Among 16 crystals that contain molybdenum, one with a density of 16.9 g/cm³, within 0.4 g/cm³, was sought by calculating candidates in sequence with the unnamed code and r2SCAN+SOC. For all candidates the mean atomic mass is known beforehand, as shown here.

```
candidate  structure  mean atomic mass (u)
CaMoO4        I4_1/a                  33.3
TiMoC           P3m1                  51.9
TaWMo4          Cmmm                 124.8
MoO3       ReO3 type                  36.0
GaMo2C      P6_3/mmc                  68.4
AlIrWMo         Pmmm                 124.7
MoB         I4_1/amd                  53.4
V3Mo2           R-3m                  68.9
InMo3         P4/mmm                 100.7
MoSiGe          I4mm                  65.6
MoSiC2          P3m1                  37.0
MoN        NiAs type                  55.0
TaW5Mo2       I4/mmm                 161.5
Ta3MoSi2        Fmm2                 115.8
Mo2P3          P-6m2                  57.0
ZrHfMoN3        P3m1                  67.9
```

The choice was guided by earlier results for crystals that contain molybdenum, in which a higher mean atomic mass mostly came with a higher density.

1. I began with TiMoC, which gave 6.9 g/cm³.
2. With the result too low, a higher mean atomic mass was called for, and TaW5Mo2 (161.5 u) came next, giving 16.7 g/cm³.

Its value matches the target of 16.9 g/cm³ within the tolerance, so this is the crystal I was looking for.